Finding a crystal with a wanted elastic constant C12 among crystals of three elements

We want to find, among 9 crystals of three elements, one with an elastic constant C12 of 59.00 GPa give or take 6.00 GPa. Each candidate is calculated in turn using UPET 0.3.1 with PET-OMAD-S. For reference, the candidates and their mean nearest-neighbour distances from earlier calculations are:

| candidate | structure | mean nearest-neighbour distance (Å) |
|---|---|---|
| HfNb4N5 | I4/m | 2.168 |
| SrAl2Ag2 | I4/mmm | 2.780 |
| LiMgSn | P6_3/mmc | 2.923 |
| KInSe2 | I4/mcm | 2.822 |
| GaInN2 | R3m | 1.995 |
| Al2AsP | I-42d | 2.394 |
| K4ZnP2 | R-3m | 2.807 |
| Hf3CN | R3m | 2.244 |
| HfVN2 | R-3m | 2.136 |

Previous results for crystals of three elements show elastic constant C12 mostly decreasing as mean nearest-neighbour distance increases, so the candidates are chosen with that in mind.

1. We start with Hf3CN, which gives 82.70 GPa.
2. Too high, so we pick a candidate with a larger mean nearest-neighbour distance. Al2AsP has 2.394 Å and gives 58.16 GPa.

The result lies within the tolerance, which makes this crystal the answer.